**Tuning the pressure to reach a chosen volume per atom for VC (rock salt)**

The exercise asked at which pressure the volume per atom of VC (rock salt) reached 8.46 Å³, within 0.01 Å³. Calculations with LDA in VASP were used to answer it. Runs could be carried out only at 0, 3, 6 and 12 GPa, so the search was restricted to these settings.

We began at 0 GPa and obtained 8.61 Å³.

Given a value that was too high, and given that pressure lowers the volume per atom, the search moved to 3 GPa. The calculation returned 8.54 Å³.

The linear estimate from the last two runs was about 6.4 GPa. The closest setting available was 6 GPa, and it gave 8.47 Å³.

With the result inside the tolerance around the target of 8.46 Å³, the search finished after three runs.